Aim: find the biaxial strain in the (100) plane at which CuAgHgI4 (P222) has a volume per atom of 38.42 Å³, within 0.04 Å³, using SevenNet-l3i5 in SevenNet. Calculations can be done at 0, +0.8, +1.6 and +2.4 % and at no other settings.

At 0 %, the first run gives 37.83 Å³. Stretching a crystal usually gives it more volume. With the current value too low, the next setting is +1.6 %, which yields 38.30 Å³.

Right direction, not far enough. Next is +2.4 %, which gives 38.51 Å³. The search ends without a match. Of +1.6 % and +2.4 %, whose results enclose the target 38.42 Å³, +2.4 % is closer with 38.51 Å³, but still outside tolerance. A linear estimate places the target at about +2.06 %.